Calculations with HSE06@PBE, run in GPAW 26.7.0, are used to find the thickness of a film with (110) faces at which SnSiO4 (I4_1/amd) has a band gap of 3.333 eV to within 0.008 eV. Structures come from an earlier relaxation with PBE. The choice of setting is confined to 4.6, 7, 9.3 and 11.6 Å.

The first run, at 4.6 Å, gives 3.230 eV.

The first run used a setting at one end of the available range, and its value was too low. Only settings on one side therefore remain, and the next is 7 Å, which gives 3.329 eV. That meets the target of 3.333 eV within the tolerance, and the search stops after two runs.